Objective: find the biaxial strain in the (010) plane at which the strain normal to the plane of Ga4GeO8 (C2/m) reaches 1.4 % within 0.1 %. Each run is a GFN1-xTB calculation in tblite. Runs are available only at the following settings: -2, -1, +1 and +2 %.

At +1 %, the calculated value is -0.6 %. Because a crystal that is stretched in a plane usually gets thinner across it, and the value obtained so far is too low, the search moves to -2 %. This run gives 1.4 %. The tolerance is met. No further runs are made.